The question was what strain along [100] under uniaxial stress brings the density of ZrHf2NbO8 (Pmm2) to 8.650 g/cm³, give or take 0.004 g/cm³. I searched for the answer with PBEsol in VASP 6.6.1. I can't choose the setting freely. The runs can be done at -1, 0, +1 and +2 % and at no other values.

My first run, at 0 %, gave 8.622 g/cm³. The value so far was too low. Since stretching a crystal usually lowers its density, I knew which side to go to, and the next run at −1 % gave 8.650 g/cm³. This meets the target of 8.650 g/cm³ within the tolerance, and I ended the search after two runs.